Find the biaxial strain in the (111) plane that brings the density of Cs (bcc) to 2.07 g/cm³ within 0.01 g/cm³. Calculations use PBEsol in VASP. We may carry out runs at -3, -1.5, 0, +1.5 and +3 % and at no intermediate or additional settings.

A first calculation at 0 % yields 2.04 g/cm³. The value so far is too low. Since stretching a crystal usually lowers its density, the next setting to try is −1.5 %, which gives 2.07 g/cm³. The result agrees with the target of 2.07 g/cm³ within the tolerance, so no further runs are needed.